Data on GeO2 (rutile): c-axis lattice thermal conductivity at 300 K versus pressure

The aim here is to find the pressure at which the c-axis lattice thermal conductivity at 300 K of GeO2 (rutile) reaches 63 W/(m K) within 1 W/(m K), using PET-OMAD-S calculations in UPET 0.3.1. Runs are available at 0, 3, 6 and 9 GPa and at no other settings, which means the setting in question can only be one of these.

The first run, at 9 GPa, gives 66 W/(m K).

With the first run placed at an extreme setting and its result too high, the remaining choices all lay on one side of it. The search therefore continued with 3 GPa, and the result there was 58 W/(m K).

A linear estimate from the last two results places the target near 6.8 GPa. The closest setting available is 6 GPa, where the value is 62 W/(m K).

The result is within the tolerance of the target, which concludes the search.